The minimum direct gap is calculated with PBEsol in VASP 6.6.1 for one candidate at a time, until one of 11 films with (100) faces gives 1.8 eV within 0.1 eV.

Values of mean nearest-neighbour distance already calculated for the candidates are collected in the following table.

```
candidate	crystal structure	film	mean nearest-neighbour distance (Å)
HfO2(100)	–	12 Å, O at the surface	2.0155
CdCu2GeSe4(100)	I-42m	14.3 Å	2.3715
ScInO3(100)	C2/m	11.5 Å	2.0483
Ga3In3SbAs5(100)	–	12 Å, Sb at the surface	2.4994
Al2BAsP2(100)	Imm2	3.7 Å	2.0599
Li2GeO3(100)	Cmc2_1	9.6 Å	1.7968
MgZnHg3Te5(100)	Imm2	9.1 Å	2.7178
Al5SbAs4(100)	I-4m2	4.1 Å	2.4250
Sc2GeTe3Se(100)	Imm2	8.6 Å	2.6852
SnPb4Se5(100)	I4/mmm	4.3 Å	2.8029
Cs2SnBrCl5(100)	I4mm	3.7 Å	2.6909
```

In choosing among the candidates, use is made of the observation that, for films with (100) faces, a larger mean nearest-neighbour distance mostly goes with a smaller minimum direct gap. The search starts with Li2GeO3(100), for which 3.8 eV is obtained. Too high. A larger mean nearest-neighbour distance is chosen next, that of CdCu2GeSe4(100) (2.3715 Å), which yields 0.7 eV. A linear estimate from the last two results places the target near a mean nearest-neighbour distance of 2.1676 Å. The closest remaining candidate, Al2BAsP2(100) at 2.0599 Å, yields 1.8 eV. This matches 1.8 eV within the tolerance, so the search is concluded with this crystal.